Target: a bulk modulus of 20.36 GPa (tolerance 2.00 GPa) for NaF (rock salt), adjusted through the share of F replaced by H. Method: PET-MAD-S 1.6, UPET. Calculations are available only at 0, 25, 50, 75 and 100 %.

A first run was made at 50 %. It gives 34.31 GPa. The result lies above the target. A second run at 100 %, needed to establish the direction, gives 19.87 GPa. The deviation from the target of 20.36 GPa is within the tolerance, and the search ends after two runs.